Among 12 zinc-doped crystals, one with a substitution energy of 1.4 eV, within 0.1 eV, is sought. Candidates are calculated one at a time with PET-OMat-S in UPET 0.3.1. Earlier calculations supply the following values of change in volume per atom:

```
candidate,crystal structure,defect,change in volume (%)
Y2AlSi2,Immm,"Zn-doped, cell of 35 atoms",0.463
VCoSi,half-Heusler,"Zn-doped, cell of 24 atoms",0.779
TiNbAl6,C2/m,"Zn-doped, cell of 24 atoms",-0.157
ThIr,Cmcm,"Zn-doped, cell of 24 atoms",0.890
Ti2CoAuGe2,Pmn2_1,"Zn-doped, cell of 24 atoms",-1.093
Li2AuP,P6_3/mmc,"Zn-doped, cell of 32 atoms",0.471
Al2CoRu,Heusler,"Zn-doped, cell of 32 atoms",0.391
AlCuS2,I-42d,"Zn-doped, cell of 32 atoms",0.772
Al4CoAg,R-3m,"Zn-doped, cell of 24 atoms",1.734
Ga2CdO4,spinel,"Zn-doped, cell of 28 atoms",0.875
InAg3,Cmmm,"Zn-doped, +0.5% biaxial strain in the (110) plane, cell of 32 atoms",-0.179
Sc3InN4,Pmmm,"Zn-doped, cell of 32 atoms",-1.004
```

The choice is guided by earlier results for zinc-doped crystals: where the change in volume per atom is larger, the substitution energy is mostly higher as well. Calculated first, Zn-doped TiNbAl6 gives 0.4 eV. The value is too low, so Zn-doped Ga2CdO4 is tried next for its larger change in volume per atom of 0.875 %. It gives 2.5 eV. Through the last two results, a straight line meets the target near a change in volume per atom of 0.334 %. Zn-doped Al2CoRu, with 0.391 %, is closest of those left and gives 1.1 eV. A linear estimate from the last two results points to a change in volume per atom of about 0.495 %. The nearest remaining candidate is Zn-doped Li2AuP, at 0.471 %, which gives 1.4 eV. This is the crystal that was looked for, and the search ends.